## Screening crystals of three elements for a target elastic constant C13

Among 11 crystals of three elements, a crystal with an elastic constant C13 of 97 GPa, within 3 GPa, was sought. Candidates were calculated one after another using MACE-MPA-0 in MACE. For each candidate, mean nearest-neighbour distance was available from earlier calculations and is shown here.

```
candidate           mean nearest-neighbour distance (Å)
FeNiSn2 (P6/mmm)                                 2.6499
ZnPb3Se4 (R-3m)                                  2.9678
LiGaO2 (P4/mmm)                                  1.9407
Ge3Sn2C (P3m1)                                   2.3086
MnCoNi6 (R-3m)                                   2.4301
Hf3AlC2 (P6_3/mmc)                               2.3844
CaZrP2 (R-3m)                                    2.7269
ZrTaN2 (P-6m2)                                   2.2321
Zr5P3C2 (R-3m)                                   2.4818
SrPBr (I4mm)                                     2.6764
PdIrGe (P4/nmm)                                  2.4261
```

In earlier results for crystals of three elements, a lower elastic constant C13 was mostly found where the mean nearest-neighbour distance was larger. This trend guided the search.

The search began with Ge3Sn2C, whose elastic constant C13 came out as 41 GPa.

The result was below the target, so the next candidate had a smaller mean nearest-neighbour distance. This was LiGaO2 (1.9407 Å), which gave 96 GPa.

This crystal met the tolerance, and the search ended with it. In total, two runs were made.